Here we search for a Debye temperature of 180.5 K, within 20.0 K, among 13 crystals that contain hafnium. Candidates are calculated one at a time with PBEsol in GPAW 26.7.0. Each candidate comes with a known mean atomic mass, shown in this table.

```
candidate      structure  mean atomic mass (u)
ZrHfTiSiO8          Imm2                    39
HfPt           CsCl type                   187
HfTiSe2S2             C2                    75
HfWSi               P3m1                   130
HfPtSi      half-Heusler                   134
HfOs           CsCl type                   184
BaSrHf2O6          Fm-3m                    68
ZrHfSi2S2           Imma                    65
HfO2            I4_1/amd                    70
Sr3HfTi2O9         P-3m1                    45
HfSO               P2_13                    76
HfB2              P6/mmm                    67
Zr2HfN3           I4/mmm                    67
```

Earlier results for crystals that contain hafnium show that those with a higher mean atomic mass mostly have a lower Debye temperature. We use this to guide the choice.

Starting with Zr2HfN3, we get a Debye temperature of 608.3 K. We need a lower result, which points to a higher mean atomic mass. HfOs, with 184 u, gives 341.3 K. Too high. Next is HfPt, whose mean atomic mass is higher, at 187 u. Its result is 181.4 K. We have found it: HfPt, with 181.4 K, after three runs.